The question is which of 13 strontium-doped crystals reaches a change in volume per atom of 2.6 %, with a tolerance of 0.2 %. MACE-MPA-0 calculations in MACE test one candidate at a time. Earlier calculations give the distance to the site's neighbours of each candidate, as listed below.

| candidate | crystal structure | defect | mean distance to neighbours (Å) |
|---|---|---|---|
| Sc3Al2N5 | C2/m | Sr-doped, cell of 30 atoms | 2.40 |
| Th5Bi3 | P6_3/mcm | Sr-doped, cell of 32 atoms | 3.36 |
| CaClF | P4/nmm | Sr-doped, cell of 24 atoms | 2.50 |
| Ba3ZrSn2O9 | P4/mmm | Sr-doped, cell of 30 atoms | 2.95 |
| KZnP | P6_3/mmc | Sr-doped, −1% biaxial strain in the (0001) plane, cell of 24 atoms | 3.40 |
| KAuC2N2 | R-3 | Sr-doped, cell of 36 atoms | 2.64 |
| KPd2O3 | R-3m | Sr-doped, cell of 48 atoms | 2.62 |
| Th3Y | Cu3Au type | Sr-doped, cell of 32 atoms | 3.65 |
| BaMn2As2 | I4/mmm | Sr-doped, cell of 25 atoms | 3.66 |
| LuPO4 | I4_1/amd | Sr-doped, cell of 36 atoms | 2.45 |
| YSc2AlN4 | P2/m | Sr-doped, cell of 32 atoms | 2.43 |
| YP5 | P2_1/m | Sr-doped, cell of 36 atoms | 3.12 |
| BaSi2 | P6/mmm | Sr-doped, cell of 36 atoms | 3.42 |

For strontium-doped crystals, earlier results show that the change in volume per atom is mostly smaller when the distance to the site's neighbours is larger, so the next candidate is chosen with that in mind.

The first candidate is Sr-doped KZnP, and its change in volume per atom comes out as -2.2 %. That lies below the target. Choosing a smaller distance to the site's neighbours leads to Sr-doped Sc3Al2N5, at 2.40 Å, which gives 4.0 %. Linear estimate from the last two results: a distance to the site's neighbours of about 2.63 Å. The closest remaining candidate is Sr-doped KPd2O3, at 2.62 Å, giving -1.2 %. A linear estimate puts the target near a distance to the site's neighbours of 2.46 Å, so Sr-doped LuPO4, the nearest remaining at 2.45 Å, comes next. The result is 4.9 %. The last two results, joined by a straight line, suggest a distance to the site's neighbours of about 2.51 Å. Among the remaining crystals, Sr-doped CaClF at 2.50 Å is closest. It gives 2.5 %. It is therefore the crystal that was sought, and no further candidates need checking.